Pd (fcc): finding the share of Pd replaced by Ir for a given volume per atom

Problem: at which share of Pd replaced by Ir does the volume per atom of Pd (fcc) reach 14.23 Å³, to within 0.02 Å³? This is answered by calculations with PBEsol in VASP 6.6.1. Restrict the search to 0, 25, 50, 75 and 100 %, since these are the only settings at which runs can be carried out.

The first run, at 0 %, gives 14.52 Å³.

The first run, at the outermost setting, gave a value that is too high. With that, the search can only move in one direction. Next comes 50 %, with a result of 14.23 Å³. This falls within the tolerance, which ends the search.